Which of the 14 crystals that contain aluminium has a formation energy of -0.888 eV/atom, within 0.060 eV/atom, is found by calculating candidates in turn with PET-MAD-S 1.6+D3(BJ) in UPET 0.3.1. For each candidate, the mean nearest-neighbour distance is already available from previous calculations:

| candidate | structure | mean nearest-neighbour distance (Å) |
|---|---|---|
| YSc2Al2N5 | C2/m | 2.1159 |
| Al2Ga2AsP3 | Amm2 | 2.3643 |
| AlB3N4 | Imm2 | 1.4955 |
| Al4AsP3 | I2_12_12_1 | 2.3735 |
| Y6AlGaN8 | C2/m | 2.3163 |
| AlCuSeS | P-4 | 2.3130 |
| Y2AlGa3In2N8 | Pm | 1.9983 |
| AlIn3Sb2P2 | C2 | 2.5513 |
| AlIn7As2P6 | C2 | 2.5004 |
| Al2GaF9 | P4/mmm | 1.8114 |
| Al3Ga5Te8 | P3m1 | 2.5631 |
| YSc2Al2N5 | Imm2 | 2.1240 |
| Sc2Al3GaN6 | Cm | 2.0445 |
| AlGa3TlN5 | R3m | 1.9446 |

The choice is guided by earlier results for crystals that contain aluminium: in these, a larger mean nearest-neighbour distance mostly comes with a higher formation energy. We start with Al4AsP3. The result is -0.683 eV/atom. Too high. Next is a crystal with a smaller mean nearest-neighbour distance, namely AlCuSeS (2.3130 Å), which gives -0.872 eV/atom. The result is within the tolerance, so this is the crystal that was looked for.